The question is which of 11 crystals of three elements has an effective electron mass of 0.561 mₑ, within 0.020 mₑ. I calculate the effective electron mass with PBEsol in VASP 6.6.1, one candidate at a time.

The table below lists the band gap of each candidate from earlier calculations.

```
candidate  structure  band gap (eV)
TlBiI4          Cmmm          0.767
CsInS2         I-42d          1.914
LiYO2       I4_1/amd          4.312
SiCO4             Cc          6.704
ZnCd3P8         C222          0.724
Hf2Si3C5         R3m          1.058
BaB2S4            Cc          2.529
SnCO4           R-3m          1.665
Ca3AsN          Pnma          0.801
K2Si2O5       I4_1/a          4.479
BaMgS2          R-3m          1.734
```

I picked the candidate using earlier results for crystals of three elements, where the effective electron mass is mostly larger when the band gap is larger.

I began with SnCO4. Its effective electron mass comes out as 0.527 mₑ.

Since the result is below the target, I picked a crystal with a larger band gap: CsInS2, at 1.914 eV. It gives 0.349 mₑ.

The rule of thumb fails for CsInS2, whose result is further from the target. I note that band gap is not decisive and go on. Since the result is below the target, I picked a crystal with a larger band gap: LiYO2, at 4.312 eV. It gives 0.470 mₑ.

A straight line through the last two points gives a target band gap of roughly 6.115 eV. Among those left, SiCO4 is closest at 6.704 eV, and its result is 0.566 mₑ.

That is within tolerance of the target, so this is the crystal the search was for.